Here the task is to find which pressure gives TiN (rock salt) a volume per atom of 9.05 Å³, within 0.02 Å³, and GFN1-xTB calculations in tblite do the work. We're limited here, because the only settings available for a run are 0, 3, 6 and 12 GPa.

Beginning at 0 GPa, the result is 9.18 Å³. What we have so far is too high. Physics helps here: pressure lowers the volume per atom. Following that, the next setting is 6 GPa, and it gives 8.95 Å³.

Following a straight line through the last two results lands us near 3.4 GPa. Running at the closest setting, 3 GPa, we get 9.06 Å³. That does it: at 3 GPa we get 9.06 Å³, which meets the target of 9.05 Å³, after three runs.

To keep track of everything, the table below collects every run described above, in the order it was made.

| pressure (GPa) | volume per atom (Å³) |
|---|---|
| 0 | 9.18 |
| 6 | 8.95 |
| 3 | 9.06 |